Task: among 11 crystals of space group I-4m2, find one with a maximum zone-centre phonon frequency without LO shift of 716.93 cm⁻¹, within 20.00 cm⁻¹. I compute one candidate at a time, using PET-OMAD-S in UPET.

Known mean nearest-neighbour distances of the candidates, from earlier calculations:

| candidate | mean nearest-neighbour distance (Å) |
|---|---|
| Si9C | 2.24 |
| Al5As2P3 | 2.40 |
| Si5Ge3C2 | 2.16 |
| AlIn2AsP2 | 2.48 |
| Al2BAsP2 | 2.23 |
| Ga3BiP2 | 2.44 |
| Ga2InSb3 | 2.68 |
| SnBiSbS4 | 2.75 |
| Al2InAsP2 | 2.42 |
| Be5SeS4 | 2.11 |
| ZrTa3Si4C8 | 1.96 |

Among crystals of space group I-4m2, a larger mean nearest-neighbour distance has mostly gone with a lower maximum zone-centre phonon frequency without LO shift in earlier results. This guides my choice.

I begin with Si9C and get a maximum zone-centre phonon frequency without LO shift of 578.99 cm⁻¹. Below target. The next choice is ZrTa3Si4C8, with a smaller mean nearest-neighbour distance of 1.96 Å, giving 769.87 cm⁻¹. The last two results, joined by a straight line, point to a mean nearest-neighbour distance of about 2.04 Å. I pick Be5SeS4, at 2.11 Å, and get 642.71 cm⁻¹. I found no match. From the results so far and the rule behind the search, the crystal I want should have a mean nearest-neighbour distance between 1.96 Å and 2.11 Å, but none of the untried candidates falls in that range. The closest was ZrTa3Si4C8, at 769.87 cm⁻¹.